Search over biaxial strain in the (0001) plane for a target maximum zone-centre phonon frequency without LO shift of Ti2AlCuO6 (R3)

The question is which biaxial strain in the (0001) plane brings the maximum zone-centre phonon frequency without LO shift of Ti2AlCuO6 (R3) to 718.2 cm⁻¹ within 1.0 cm⁻¹. It is answered by runs with PBEsol in the unnamed plane-wave code. The available settings are limited to -2.25, -1.5, -0.75 and 0 %.

The first run, at 0 %, gives 707.5 cm⁻¹. At the extreme setting of the first run, the value is too low. This leaves settings on one side only. The search moves to -0.75 %. It gives 717.6 cm⁻¹. This meets the target of 718.2 cm⁻¹. The search took two runs.